**Searching over the pressure for a wanted density of SrGeO3 (cubic perovskite)**

The task is to find the pressure at which SrGeO3 (cubic perovskite) has a density of 6.168 g/cm³. A deviation of 0.020 g/cm³ is allowed. Each run uses rigid-ion Morse in LAMMPS. Settings in between cannot be run. The allowed settings are 0, 5, 10 and 15 GPa.

At 15 GPa, the first run gives 6.574 g/cm³. The result so far is too high. We know that pressure raises the density. So the next run uses 5 GPa. It gives 6.312 g/cm³. A linear estimate from the last two runs points to about -0.5 GPa. We take the nearest setting, 0 GPa. The result is 6.165 g/cm³. The tolerance is met. The search took three runs in total.

The table below lists all runs described above, in the order in which they were made.

| pressure (GPa) | density (g/cm³) |
|---|---|
| 15 | 6.574 |
| 5 | 6.312 |
| 0 | 6.165 |